The lattice parameter c of Ga2SbAs (P3m1) as a function of share of Ga replaced by Al

Calculations with PET-MAD-S 1.6, run in UPET 0.3.1, are used to locate the share of Ga replaced by Al at which the lattice parameter c of Ga2SbAs (P3m1) comes to 6.909 Å, with a tolerance of 0.001 Å. Calculations are available at 0, 12.5, 50, 75 and 100 % and at no other settings.

Starting at 12.5 % gives a value of 6.907 Å. Too low as it stands, the result leaves open which direction to take, so a second calculation follows at 50 %. It yields 6.913 Å. Both 12.5 % and 50 %, adjacent in the list of settings, give results on opposite sides of the target of 6.909 Å, and neither is close enough. The nearer is 12.5 %, with 6.907 Å. Interpolating linearly between them gives about 25 %.